For AlGa2As3 (I-4m2), the biaxial strain in the (001) plane is sought at which the minimum direct gap comes to 0.31 eV (within 0.03 eV). The runs use PBE in VASP 6.6.1. Only the settings 0, +1, +2 and +3 % are available for runs.

At +3 % the first run gives 0.22 eV. An extreme setting was tried first, and its value is too low. The search therefore moves to the remaining side, starting with +2 %, which yields 0.36 eV. Neither +2 % nor +3 %, which are neighbours, gives a result within the tolerance of the target, although 0.31 eV lies between their results. The best is +2 % at 0.36 eV. Interpolating linearly gives about +2.4 % for the target.